# Screening crystals of space group P6/mmm for a given transverse speed of sound

The transverse speed of sound of 13 crystals of space group P6/mmm is calculated one candidate after another with SevenNet-l3i5 in SevenNet 0.13.0, until one is within 0.07 km/s of 3.80 km/s. Values of the volume per atom from earlier calculations are available for the candidates and are summarised below.

| candidate | volume per atom (Å³) |
|---|---|
| InNi3Sn2 | 17.561 |
| FePdSn2 | 19.876 |
| Ni3AuSn2 | 17.239 |
| TiAl6Co6 | 12.751 |
| FeCoSn2 | 17.591 |
| ZrIr3B2 | 13.208 |
| TiB2 | 8.583 |
| ZrRu3B2 | 12.811 |
| HfB2 | 9.968 |
| LaFe3Si2 | 14.698 |
| SrHfCu10 | 14.831 |
| TiCo6Si6 | 11.765 |
| ZrRh3B2 | 12.863 |

Earlier results for crystals of space group P6/mmm show that those with a larger volume per atom mostly have a lower transverse speed of sound. This was used to guide the choice.

1. InNi3Sn2 is calculated first. Its transverse speed of sound is 2.05 km/s.
2. The result is too low, so a crystal with a smaller volume per atom is chosen next: ZrRh3B2, with 12.863 Å³. It gives 2.71 km/s.
3. Because the result is too low, HfB2 is calculated next, as its volume per atom of 9.968 Å³ is smaller. It gives 3.76 km/s.

With this result the search is complete: this crystal is the one required.